Goal: find the biaxial strain in the (0001) plane at which the strain normal to the plane of InSe (P-6m2) equals 1.420 % to within 0.200 %. Method: PBE+D3(BJ) calculations in VASP 6.6.1. Runs can be done at -2, -1, +1 and +2 %, and at no other setting.

Starting at −1 %, the calculation gives 0.782 %.

The next run uses −2 % and gives 1.497 %. This choice follows from two facts: the value so far is too low, and a crystal that is stretched in a plane usually gets thinner across it. The run at −2 % gives 1.497 % and meets the target. In total, two runs were made.